The strain along [0001] under uniaxial stress at which B2SbAs (R3m) reaches a given transverse strain

For B2SbAs (R3m), the question is which strain along [0001] under uniaxial stress brings the transverse strain to 0.118 %, within 0.020 %. Runs with PBE in CP2K settle it. For this question the available settings are -2, -1, +1 and +2 %, and the answer must be drawn from among them.

The first run, at +2 %, gives -0.195 %.
The value so far is too low. Since a crystal that is stretched in one direction usually shrinks across it, the next setting lies on the side that corrects this, and it is +1 %. It gives -0.103 %.
A straight line through the last two points meets the target at about -1.4 %. The nearest available setting, -1 %, yields 0.112 %.
With this result inside the tolerance, the search is complete. It took three runs.